**What strain along [11-20] under uniaxial stress brings the density of Zr2Pt3Se8S2 (P-3m1) to a target value**

Here the goal is a density of 7.479 g/cm³ for Zr2Pt3Se8S2 (P-3m1), within 0.005 g/cm³, and the setting to vary is strain along [11-20] under uniaxial stress. All runs use PBE+D3(BJ) in VASP. The available runs are at 0, +1.2, +2.4 and +3.6 %, and computing at any other setting was not possible.

At 0 %, the first calculation comes out at 7.548 g/cm³.

The value so far is too high. Since stretching a crystal usually lowers its density, the next setting to try is +2.4 %, which gave 7.482 g/cm³.

That matches 7.479 g/cm³ within tolerance, so the search is done.